Which of 8 crystals of four elements has an effective electron mass of 0.8 mₑ, within 0.1 mₑ? The effective electron mass is calculated with LDA in Quantum ESPRESSO for one candidate at a time. The structures entering these calculations are those obtained earlier by relaxation with PBE. The minimum direct gap of every candidate is known from previous calculations and is collected in the following table.

| candidate | minimum direct gap (eV) |
|---|---|
| ScAl2InN4 (P3m1) | 1.6 |
| Mg2TiSiO6 (R3) | 3.4 |
| AlIn2AsP2 (P3m1) | 0.6 |
| MgZnCdS3 (P3m1) | 1.4 |
| ZnCdSeS (Pmm2) | 0.6 |
| Y2ScInN4 (R3m) | 1.4 |
| CaZnCdS3 (P3m1) | 1.3 |
| Ba2ZrTiO6 (Amm2) | 3.1 |

Since earlier results for crystals of four elements mostly pair a larger minimum direct gap with a larger effective electron mass, the candidates are chosen accordingly. The first candidate is ZnCdSeS, whose effective electron mass comes out as 0.1 mₑ. To raise the value, a crystal with a larger minimum direct gap is needed. ScAl2InN4, with 1.6 eV, gives 0.3 mₑ. This is too low, so a crystal with a larger minimum direct gap comes next: Ba2ZrTiO6, with a minimum direct gap of 3.1 eV. It gives 0.7 mₑ. The result agrees with 0.8 mₑ within the tolerance, which identifies this crystal as the one sought.